### Finding the pressure that gives Al3InN4 (P3m1) the wanted maximum zone-centre phonon frequency without LO shift

At what pressure does the maximum zone-centre phonon frequency without LO shift of Al3InN4 (P3m1) come to 834.79 cm⁻¹, within 2.00 cm⁻¹? This is settled by calculations with the unnamed plane-wave code using PBEsol. In practice this question can only be addressed at 0, 2, 4, 6 and 8 GPa, since these are the only settings at which runs are possible.

At 0 GPa, the initial calculation yields 806.15 cm⁻¹. A value that is too low at the very end of the range leaves only the settings on one side to be tried, and the search accordingly moved to 2 GPa, where the result was 816.23 cm⁻¹. Drawing a straight line through the last two points suggests roughly 5.7 GPa, so the run is made at the nearest setting, 6 GPa, which yields 835.53 cm⁻¹. The result is therefore close enough to the target, and the search concluded after three runs.